### Lattice parameter a of Pt (fcc) as a function of share of Pt replaced by Ir

PBEsol calculations in VASP locate the share of Pt replaced by Ir that gives Pt (fcc) a lattice parameter a of 3.9163 Å, within 0.0040 Å. We can run calculations only at 0, 25, 50, 75 and 100 %.

The search begins at 50 %, which gives 3.8748 Å.

That lies below the target. One run cannot show which way to move, so the next run goes to 0 % and gives 3.9164 Å.

That result meets the tolerance, and the search ends after two runs.

Interpolating the results gives about 0.1 % for exactly 3.9163 Å.